The pressure at which TiO2 (I4_1/amd) has a longitudinal speed of sound of 8.42 km/s (tolerance 0.01 km/s) is determined from a series of PBEsol calculations with VASP. Calculations are available only at 0, 2.5, 5 and 7.5 GPa.

The search begins at 0 GPa with a result of 8.27 km/s. The value from the first run, taken at the outermost setting, was too low. This left one side of the range open, and 2.5 GPa was tried next, with the result 8.34 km/s. A straight line through the last two results puts the target near 5.4 GPa. At 5 GPa, the nearest setting available, the value is 8.42 km/s. This is within the tolerance of the target, and the search ends.